**Finding the number of layers that gives MoS2 (P6_3/mmc) a chosen band gap**

Using LDA in GPAW 26.7.0, I searched for the number of layers at which MoS2 (P6_3/mmc) has a band gap of 1.15 eV, with a tolerance of 0.05 eV. In practice, runs were possible at the following settings and no others: 1, 2, 3 and 4 layers.

A first run was made at 1 layer, and the result is 1.86 eV. The first run used the setting at one end of the available range, and the value it gave was too high. This meant that only the settings on one side of it were left to try, so the next run used 2 layers, which gave 1.18 eV. The result is within the tolerance of the target, so the search finished after two runs.